For KLiSe (P4/nmm), the question is at which pressure the volume per atom reaches 22.6 Å³, within 0.1 Å³. Calculations with PBEsol in GPAW 26.7.0 answer it one run at a time. It helps to keep in mind that the calculations cover just 0, 1.5, 3 and 4.5 GPa, and nothing beyond these settings.

The search opens at 0 GPa, with a result of 23.8 Å³.

With the current result too high, physics offers a clear hint: pressure lowers the volume per atom. Following that hint, the search moves to 1.5 GPa, which gives 22.6 Å³. This is close enough to the target of 22.6 Å³, so the search stops after two runs.